### Identifying a crystal with a prescribed ionisation energy among films with (001) faces

The question considered here is which of 11 films with (001) faces reaches an ionisation energy of 6.570 eV to within 0.200 eV. Calculations in VASP with PBE address it, candidate by candidate. Earlier calculations provide the band gap for every candidate. These values are collected below.

| candidate | crystal structure | film | band gap (eV) |
|---|---|---|---|
| TlI(001) | rock salt | 7.1 Å | 2.8 |
| KIO4(001) | I4_1/a | 9.7 Å | 2.5 |
| SiGe(001) | Pnma | 6.8 Å, H-capped | 0.9 |
| BaAgO2(001) | Cmcm | 8.7 Å | 0.9 |
| SiO2(001) | P4_2/mnm | 4.0 Å | 1.9 |
| SrO(001) | rock salt | 15.6 Å | 2.4 |
| SnSiO4(001) | P2_1 | 9.4 Å | 2.5 |
| HfGeO4(001) | I4_1/a | 5.3 Å | 3.2 |
| ZnSb(001) | Pbca | 12.3 Å | 0.3 |
| NaMnF4(001) | P2_1/c | 11.2 Å | 1.5 |
| SrCaSi(001) | Pnma | 9.1 Å | 0.3 |

As earlier results for films with (001) faces show, those with a larger band gap mostly have a higher ionisation energy as well, and this relationship informs the order in which candidates are examined.

The search begins with KIO4(001), for which the calculation gives 7.837 eV. Since the result exceeds the target, the next candidate is chosen with a smaller band gap. This is SiO2(001), with a band gap of 1.9 eV, and its calculation yields 7.006 eV. A straight line through the last two results places the target at a band gap of about 1.6 eV. Of the remaining candidates, NaMnF4(001) comes nearest, with 1.5 eV, and it gives 6.609 eV. This crystal is therefore the one that was sought, and the search ends after three runs.